# A search among films with (100) faces for a crystal with a given ionisation energy

Which of 14 films with (100) faces has an ionisation energy of 5.56 eV, within 0.05 eV? We calculate the ionisation energy one candidate at a time with PBE in GPAW 26.7.0.

The candidates and their band gaps, known from earlier calculations, are listed below.

| candidate | crystal structure | film | band gap (eV) |
|---|---|---|---|
| Al2B3As5(100) | C2 | 12.4 Å | 0.9 |
| GaAlN2(100) | Pmn2_1 | 4.8 Å | 1.5 |
| ZrHfO4(100) | P2_1 | 15.3 Å | 3.5 |
| Zr3Se2O4(100) | – | 7 Å, Se at the surface | 0.2 |
| Si3Ge(100) | C2 | 6.7 Å, H-capped | 0.7 |
| Mg2ZnO3(100) | C2/m | 19.2 Å | 2.5 |
| NaLaTi2O6(100) | I-42m | 5.5 Å | 3.2 |
| Al3AsP2(100) | Imm2 | 11.8 Å | 1.2 |
| SrZnPF(100) | P4/nmm | 4.0 Å | 1.3 |
| Cs2Se3(100) | Cmc2_1 | 16.2 Å | 0.9 |
| YScAlN3(100) | C2/m | 14.4 Å | 0.9 |
| Si2Sn(100) | C2/m | 6.2 Å, H-capped | 1.1 |
| In5As2P3(100) | Imm2 | 4.3 Å | 1.7 |
| Al4InSb5(100) | Imm2 | 6.7 Å | 0.2 |

The choice of candidates was guided by earlier results for films with (100) faces, in which a larger band gap mostly came with a higher ionisation energy.

Starting with Cs2Se3(100), the calculated ionisation energy is 4.39 eV.

To raise the result, we choose a crystal with a larger band gap, Mg2ZnO3(100) at 2.5 eV, which gives 5.16 eV.

A linear estimate from the last two results places the target near a band gap of 3.3 eV, so we take NaLaTi2O6(100), the closest remaining candidate at 3.2 eV, which yields 5.52 eV.

Since this result lies within the tolerance, the crystal is the one sought, and no further candidates were needed.